# Finding the strain along [001] under uniaxial stress that gives Al4Sb2AsP (Cm) a chosen density

For Al4Sb2AsP (Cm), the question is which strain along [001] under uniaxial stress gives a density of 3.70 g/cm³, with a tolerance of 0.01 g/cm³. The runs use MACE-MPA-0 in MACE. Calculations are available only at -3, -1.5, 0, +1.5 and +3 %.

At −3 %, the first calculation gives 3.77 g/cm³. The value found up to this point is too high. Stretching a crystal usually lowers its density, so the search moves to 0 %, where the result is 3.73 g/cm³. Going further in the same direction, the next run is at +1.5 %, which gives 3.70 g/cm³. Since the value is now within the tolerance, no further runs are needed. The search took three runs in all.